The task is to find the pressure at which Ba3ZrTi2O9 (Pmm2) has a minimum direct gap of 2.802 eV, within 0.040 eV. The runs use r2SCAN in VASP. Runs can be done only at 0, 4, 8 and 16 GPa.

The first run, at 0 GPa, gives 2.978 eV. Result of the first run: too high, at an extreme setting. That leaves the settings on one side only. Next: 8 GPa, which gives 2.894 eV. A straight line through the last two runs reaches the target at about 16.8 GPa. The nearest available setting is 16 GPa, which gives 2.672 eV. Between the neighbouring settings 8 GPa and 16 GPa the result passes the target of 2.802 eV, yet both miss the tolerance. So the search ends without a match. 8 GPa comes closest with 2.894 eV, and a straight line between the two points gives about 11.3 GPa for the target.